Exercise: at which pressure does the density of Si3Ge2SnC2 (Cmm2) reach 4.87 g/cm³, within 0.01 g/cm³? We answer this with calculations using PBEsol in GPAW. Only the following settings can be computed: 0, 2.5, 5 and 7.5 GPa.

First, a run at 0 GPa. This gives 4.76 g/cm³. The value so far is too low. We know that pressure raises the density. So the next setting is 5 GPa, on the side this points to. It gives 4.97 g/cm³.

Fit a straight line to the last two points. The target falls at about 2.6 GPa. So the next run is at 2.5 GPa. It gives 4.87 g/cm³. The target of 4.87 g/cm³ is reached within the tolerance. The search ends after three runs.